This search aimed to find the biaxial strain in the (11-20) plane that brings the strain normal to the plane of V2O3 (R-3c) to -0.5 %, within 0.1 %. All runs used MS-B86bl in VASP. Only the settings -1, -0.5, +0.5 and +1 % were available for the runs.

The search began at -1 %. The result was 1.3 %. Because a crystal that is stretched in a plane usually gets thinner across it and the last result was too high, the next setting followed directly: +0.5 %. Its run gave -0.5 %. It lay within the tolerance, and the search stopped there.